### Finding the wanted minimum direct gap among crystals that contain oxygen

We search 12 crystals that contain oxygen for a minimum direct gap of 2.94 eV, with a tolerance of 0.10 eV. Candidates are calculated one by one using PBE+D3(BJ) in CP2K 2026.2.

For each candidate the formation energy is already known from previous calculations, as shown below.

```
candidate  structure  formation energy (eV/atom)
Mg4CdO5         I4/m                      −2.343
CsBiO2          R-3m                      −1.258
AlInO3          C2/m                      −2.288
Lu2AlGaO6       C2/m                      −2.935
KLi7O4         P-43m                      −1.646
BaHgO2          R-3m                      −1.649
AlHO2         Cmc2_1                      −2.357
AlSbO4        P3_221                      −1.705
KNa2AuO2        I4mm                      −1.118
AlAsO4        P3_221                      −1.849
Bi4PBrO4        C2/m                      −0.809
SiGeO4            C2                      −2.102
```

Among crystals that contain oxygen, a higher formation energy has mostly gone with a smaller minimum direct gap in earlier results. The search uses this to choose candidates.

1. We start with AlHO2 and obtain a minimum direct gap of 5.54 eV.
2. Since the value is above the target, the next choice is CsBiO2, whose formation energy is higher at −1.258 eV/atom. The result is 1.38 eV.
3. The last two results, joined by a straight line, point to a formation energy near −1.670 eV/atom. Running BaHgO2, whose formation energy of −1.649 eV/atom is the nearest among those left, gives 2.84 eV.

This is the crystal the search was looking for.